# Finding the thickness of a film with (010) faces that gives Mg2SeS (Pmmn) a chosen ionisation energy

This search asks which thickness of a film with (010) faces gives Mg2SeS (Pmmn) an ionisation energy of 4.983 eV, with a tolerance of 0.010 eV. The answer comes from a series of calculations with PBEsol in VASP. Only 5.3, 10.6, 16 and 21.3 Å are available as settings for the runs, and any answer must be chosen from among them.

We begin with a first run at 5.3 Å, which gives 5.320 eV. Since the first run sat at the edge of the available settings and its value was too high, all remaining candidates lie on one side. Of these, 16 Å comes next, and it gives 5.014 eV. That step helped, though not enough. Going further, to 21.3 Å, we get 4.984 eV. That result is close enough to the target, 4.983 eV, and the search ends after three runs.